The aim is to find the strain along [010] under uniaxial stress at which the mean nearest-neighbour distance of FeCoNiPd (Pmmm) reaches 2.529 Å, within 0.001 Å. This is determined with PBEsol calculations in Quantum ESPRESSO 7.5. Runs are available at -3, -1.5, 0, +1.5 and +3 % and at no intermediate or further settings.

Starting at +3 %, the calculated value is 2.539 Å.
The result so far is too high. Since stretching a crystal usually moves its atoms apart, the next run used 0 %, which gave 2.529 Å.
The target is reached at 0 %, where the value is 2.529 Å.